Finding the strain along [0001] under uniaxial stress that gives HfB2 (P6/mmm) a chosen volume per atom

The question is at which strain along [0001] under uniaxial stress the volume per atom of HfB2 (P6/mmm) reaches 9.93 Å³, within 0.01 Å³. Calculations with MACE-MPA-0 in MACE 0.3.16 are used to answer it. Calculations are available only at -1.6, -0.8, 0, +0.8 and +1.6 %.

Starting at 0 %, the calculation returns 9.98 Å³.

So far the value is too high. The relevant fact is that stretching a crystal usually gives it more volume. Accordingly, −1.6 % is tried next. Its result is 9.89 Å³.

Drawing a straight line through the two latest points places the target near −0.89 %. The run is made at −0.8 %, the nearest available setting, and gives 9.94 Å³.

This lies within the tolerance of the target, and the search ends.